Among 10 crystals of space group R3m that contain oxygen, you look for a minimum direct gap of 2.70 eV, with a tolerance of 0.05 eV. The calculations run one by one in VASP 6.6.1 with mBJ. All calculations use geometries relaxed beforehand with PBEsol. The table below lists the mean atomic mass of every candidate, which is already known.

| candidate | mean atomic mass (u) |
|---|---|
| Mg4Zn3O7 | 29.0 |
| ScZnInO4 | 41.3 |
| ScAgPt3O8 | 66.6 |
| ZrHf2Ge2O10 | 50.2 |
| ScZn3InO6 | 41.1 |
| SrTiO3 | 36.7 |
| KNbO3 | 36.0 |
| Zn3GaInO6 | 43.3 |
| MgZn3O4 | 35.6 |
| PbTiO3 | 60.6 |

For crystals of space group R3m that contain oxygen, previous calculations show that mean atomic mass and minimum direct gap mostly move in opposite directions. A higher mean atomic mass thus points to a smaller minimum direct gap, and we choose accordingly. For KNbO3, the first candidate, you obtain 3.85 eV. That is too high, so the next candidate has a higher mean atomic mass: ZrHf2Ge2O10, with 50.2 u. It gives 3.70 eV. The value is too high. Next is ScAgPt3O8, whose mean atomic mass of 66.6 u is higher, and the result is 1.64 eV. The last two points suggest, on a straight line, a mean atomic mass of roughly 58.2 u. Among the remaining crystals PbTiO3 is closest, at 60.6 u. Its result is 2.70 eV. The value is close enough to 2.70 eV, so this crystal is the answer.